At which biaxial strain in the (001) plane does Ge2SiN4 (spinel) have an electronic permittivity of 6.178, within 0.007? Calculations with PBEsol in VASP provide the answer. We cannot choose the setting freely, because runs are possible only at -2.25, -1.5, -0.75 and 0 %.

A first calculation at 0 % yields 6.316. Since the first run, made at the end of the range, gave a value that was too high, every setting that could lower it lies on the same side. We take -1.5 % next and find 6.219. A linear estimate based on the last two runs places the target at roughly -2.13 %. At -2.25 %, the closest setting we can use, the result is 6.178. This agrees with the target within the tolerance, which concludes the search.